Using GPAW with PBEsol, we search for the pressure that brings the mean nearest-neighbour distance of Zn2SeS (R3m) to 2.3237 Å within 0.0030 Å. The accessible settings are restricted to 0, 1.5, 3 and 4.5 GPa.

The run at 0 GPa returns 2.3479 Å.

Because pressure usually brings the atoms closer together, a value that is too high points to 1.5 GPa. It gives 2.3328 Å.

The last two results, joined by a straight line, meet the target near 2.4 GPa. At 3 GPa, the closest available setting, the value is 2.3188 Å.

The neighbouring settings 1.5 GPa and 3 GPa bracket the target of 2.3237 Å, but neither result is within tolerance. The closest is 3 GPa, with 2.3188 Å. Linear interpolation between the two reaches the target at about 2.5 GPa.

All runs described above are listed below in the order performed.

| pressure (GPa) | mean nearest-neighbour distance (Å) |
|---|---|
| 0 | 2.3479 |
| 1.5 | 2.3328 |
| 3 | 2.3188 |